# Finding a crystal with a set formation energy among crystals of three elements

Goal: find, among 14 crystals of three elements, a crystal whose formation energy is -1.967 eV/atom give or take 0.100 eV/atom. Method: PW91, code: VASP 6.6.1, one crystal per run. For each candidate, the mean nearest-neighbour distance is known from earlier calculations and is given in the following table.

```
candidate,structure,mean nearest-neighbour distance (Å)
ScAlO3,cubic perovskite,1.9718
ZrHfS4,P-4m2,2.5424
LaNi2Si,R-3m,2.5279
Ti4ZnAu,C2/m,2.7941
NbAlCo2,P4/mmm,2.5803
LaPd2Si,R-3m,2.6964
Ti2SiGe,Pmma,2.6082
NaAlAg3,P6/mmm,2.7933
Si7Ge8Sn,P-4m2,2.4515
TaNbO5,Pm,1.9460
LaPt2Si,R-3m,2.6900
SiSn2Pb,P-4m2,2.7500
Si5GeSn2,Cm,2.4561
CaCoO2,P4/mmm,2.0429
```

A useful guide for crystals of three elements: in earlier results, a larger mean nearest-neighbour distance mostly came with a higher formation energy. We choose candidates with this in mind. We begin with LaPt2Si and obtain -1.017 eV/atom. That is too high, so next we take a crystal with a smaller mean nearest-neighbour distance: Si7Ge8Sn, whose mean nearest-neighbour distance is 2.4515 Å. It gives 0.059 eV/atom. With Si7Ge8Sn we went further from the target instead of closer. The mean nearest-neighbour distance clearly does not decide everything, but we continue. To bring the value down we choose a smaller mean nearest-neighbour distance: TaNbO5 has 1.9460 Å and gives -2.775 eV/atom. The linear estimate says a mean nearest-neighbour distance of about 2.0901 Å. We pick CaCoO2, whose mean nearest-neighbour distance of 2.0429 Å is the closest available, and obtain -1.957 eV/atom. That is close enough to -1.967 eV/atom, and this crystal is the one we were after.